**Screening crystals of space group I-4m2 by elastic constant C33**

To find which of 11 crystals of space group I-4m2 comes within 10 GPa of an elastic constant C33 of 394 GPa, I ran SevenNet-0 in SevenNet for one candidate at a time.

Earlier calculations already give the formation energy of every candidate. They are listed below.

| candidate | formation energy (eV/atom) |
|---|---|
| LaTaSiGeO8 | -2.5724 |
| TiMoC | -0.6371 |
| Zn4CdO5 | -1.3659 |
| ZrSi4Ge5 | 0.0915 |
| HfNiIrSi2 | -0.8160 |
| ZrTiSiSnO8 | -2.4848 |
| Cd5TeSe2S2 | -0.5944 |
| In3Sb2P | -0.1125 |
| AlGa2Sb2As | 0.0297 |
| ZrHfGe2O8 | -2.5735 |
| ScAl2N3 | -1.4492 |

In earlier results for crystals of space group I-4m2, the elastic constant C33 was mostly lower where the formation energy was higher. I took this as the guide for the search.

ZrSi4Ge5 comes first. The calculation gives 120 GPa.

Below the target. ScAl2N3 has a lower formation energy, -1.4492 eV/atom, and gives 239 GPa.

That is too low, so the next candidate has a lower formation energy: ZrHfGe2O8, at -2.5735 eV/atom. It gives 403 GPa.

That meets the target of 394 GPa, and the search stops after three runs.